### Target volume per atom of B2PN (Amm2) by varying the strain along [100] under uniaxial stress

Question: which strain along [100] under uniaxial stress gives B2PN (Amm2) a volume per atom of 10.491 Å³, to within 0.020 Å³? Runs with VASP 6.6.1 at the r2SCAN+rVV10 level settle it. No setting other than -4.5, -3, -1.5 and 0 % can be run.

The first run, at −3 %, gives 10.343 Å³. With the value too low and given that stretching a crystal usually gives it more volume, the search continues at −1.5 %: 10.449 Å³. Right direction, too short a step. Going on to 0 % gives 10.554 Å³. Neither −1.5 % nor 0 %, which are neighbours among the available settings, gives a result within tolerance, although 10.491 Å³ lies between the two. The nearest result is 10.449 Å³, from −1.5 %. Interpolating linearly gives about −0.9 %.